Which of these 12 crystals that contain oxygen has a density of 5.07 g/cm³, within 0.20 g/cm³? We calculate the density one candidate at a time with SevenNet-l3i5 in SevenNet. We already have the mean atomic mass of each candidate, shown below.

| candidate | structure | mean atomic mass (u) |
|---|---|---|
| NiBiO3 | cubic perovskite | 63.13 |
| CaZr2PbO6 | P4mm | 52.57 |
| Na3TaNb2O9 | P-3m1 | 38.65 |
| HfSnPb2O6 | Pmm2 | 80.76 |
| Sr2ScTaO6 | R-3 | 49.71 |
| Ge3SnO8 | C2/m | 38.72 |
| TiO2 | fluorite | 26.62 |
| LiAl2AgO4 | P-6m2 | 29.10 |
| Ba2NbInO6 | Fm-3m | 57.84 |
| TiO2 | I4_1/amd | 26.62 |
| ScAlSi2O7 | C2 | 21.83 |
| ZrHf4O10 | C2/m | 64.34 |

Earlier results for crystals that contain oxygen show that those with a higher mean atomic mass mostly have a higher density. We use this to choose the next candidate. We start with CaZr2PbO6: 5.82 g/cm³. Since that is too high, we choose Sr2ScTaO6, with a lower mean atomic mass of 49.71 u, and obtain 6.12 g/cm³. Sr2ScTaO6 went the wrong way despite its mean atomic mass. So mean atomic mass alone does not decide it, and the search goes on. Since that is too high, we choose Ge3SnO8, with a lower mean atomic mass of 38.72 u, and obtain 6.17 g/cm³. Ge3SnO8 broke the pattern and moved away from the target. Mean atomic mass is only a guide, and we continue the search. Since that is too high, we choose LiAl2AgO4, with a lower mean atomic mass of 29.10 u, and obtain 4.53 g/cm³. Since that is too low, we choose Na3TaNb2O9, with a higher mean atomic mass of 38.65 u, and obtain 5.01 g/cm³. That matches the target 5.07 g/cm³ within the tolerance, so this is the crystal we wanted.